Tuning the density of Nb2O5 (P2/m) by strain along [010] under uniaxial stress

The strain along [010] under uniaxial stress at which the density of Nb2O5 (P2/m) equals 4.45 g/cm³ within 0.01 g/cm³ is sought. Calculations are carried out with PET-OMat-S in UPET. Calculations can be performed only at -3, -2, -1 and 0 %.

The search is started at 0 %, where 4.37 g/cm³ is found.
So far the result is too low. It is known that stretching a crystal usually lowers its density. The search is therefore moved to -2 %, and 4.42 g/cm³ is obtained.
From a linear estimate based on the last two results, the target is expected near -3.2 %. The closest setting that can be used is -3 %, where 4.46 g/cm³ is obtained.
The target is thereby met within the tolerance, so no further runs are made.